**Crystals of space group Pm: selection of a crystal with a given Young's modulus**

The aim is to identify which of 11 crystals of space group Pm has a Young's modulus of 8 GPa, within 2 GPa. The Young's modulus is calculated for one candidate at a time with PBEsol in VASP.

Earlier calculations provide the volume per atom for every candidate, as shown below.

| candidate | volume per atom (Å³) |
|---|---|
| Ga4SbAs2P | 23.43 |
| MgZnCd2S4 | 22.79 |
| Mg3CdO4 | 12.90 |
| AlGa2In3P6 | 22.65 |
| Zn4TeSe2S | 22.91 |
| Mg2ZnCdTe2O2 | 19.65 |
| Ba3SrBr2N2 | 27.12 |
| Mg2Zn2Te3Se | 28.96 |
| CsRbGe2I6 | 41.75 |
| Si5SnC6 | 11.18 |
| BaSr3Br2N2 | 24.98 |

Earlier results for crystals of space group Pm show that those with a larger volume per atom mostly have a lower Young's modulus. This is used to guide the choice of candidates. Starting with AlGa2In3P6, a value of 102 GPa was obtained. As the last result is too high, Ba3SrBr2N2, with a larger volume per atom (27.12 Å³), was calculated next and gave 54 GPa. A linear estimate from the last two points places the target near a volume per atom of 31.40 Å³. The closest remaining candidate is Mg2Zn2Te3Se, at 28.96 Å³, which yielded 44 GPa. Since the value was above the target, CsRbGe2I6 was tried next, with a larger volume per atom of 41.75 Å³. The result was 9 GPa. This is within the tolerance of the target, so this crystal is the one sought, and the search was ended after four runs.